Finding the right pressure for a target minimum direct gap of ScAl2InO6 (P-3m1)

Using G0W0@PBE in VASP 6.6.1, we search for the pressure that gives ScAl2InO6 (P-3m1) a minimum direct gap of 5.32 eV, within a tolerance of 0.02 eV. Before these calculations, the crystal structures were relaxed with a different method, PBEsol. Keep in mind that the runs are limited to 0, 3, 6 and 9 GPa.

A first run at 3 GPa comes out at 5.08 eV. That is too low, and one run cannot tell us which way to go, so we try 9 GPa next. It gives 5.32 eV. That is within the tolerance, so the search ends here after two runs.